## Search among crystals that contain sodium for a target density

Among 11 crystals that contain sodium, I searched for one with a density within 0.07 g/cm³ of 2.31 g/cm³, calculating the candidates one at a time with PBEsol in VASP. The table below gives the known mean atomic mass of every candidate.

\begin{tabular}{lr}
\hline
candidate & mean atomic mass (u) \\
\hline
Na3Ga (Fm-3m) & 34.67 \\
NaI (zinc blende) & 74.95 \\
NaGeBr3 (cubic perovskite) & 67.07 \\
NaF (P6\_3/mmc) & 20.99 \\
NaSrI3 (cubic perovskite) & 98.26 \\
NaF (zinc blende) & 20.99 \\
Na2TlCl3 (P-3m1) & 59.45 \\
NaF (NiAs type) & 20.99 \\
NaBi (P4/mmm) & 115.98 \\
NaSnI3 (cubic perovskite) & 104.48 \\
Na2Cl (R-3m) & 27.14 \\
\hline
\end{tabular}

I relied on a trend seen in earlier results for crystals that contain sodium: where the mean atomic mass is higher, the density is mostly higher as well.

For the first candidate, NaSrI3, the density is 3.26 g/cm³. That is too high, so I turned next to a crystal with a lower mean atomic mass: NaI, whose mean atomic mass is 74.95 u. It gives 2.82 g/cm³. The result lies above the target, so the next candidate was Na2TlCl3, with a lower mean atomic mass of 59.45 u. Its result is 3.95 g/cm³. Against the rule of thumb, Na2TlCl3 took the result further from the target. The mean atomic mass alone does not decide the outcome, and the search goes on. Since the result is too high, the next candidate has a lower mean atomic mass. I chose NaF (P6_3/mmc) (20.99 u), which gives 2.32 g/cm³. This is the crystal sought, with a value that matches 2.31 g/cm³ within the tolerance.